Question: at which shear strain between [010] and [100] does the mean nearest-neighbour distance of Ni3Ag3Mo2 (Pm) reach 2.5275 Å, within 0.0008 Å? Calculations with PBEsol in VASP answer it. We can run at 0, +1.5, +3 and +4.5 % only.

Starting at 0 % gives 2.5288 Å.

Because the first run already sits at the end of the available range and its result is too high, the search continues on the one remaining side with +1.5 %, which yields 2.5250 Å. The target of 2.5275 Å falls between the results for 0 % and +1.5 %, and neither is close enough. The best available is 0 %, with 2.5288 Å. Interpolating linearly between the two gives about +0.5 %.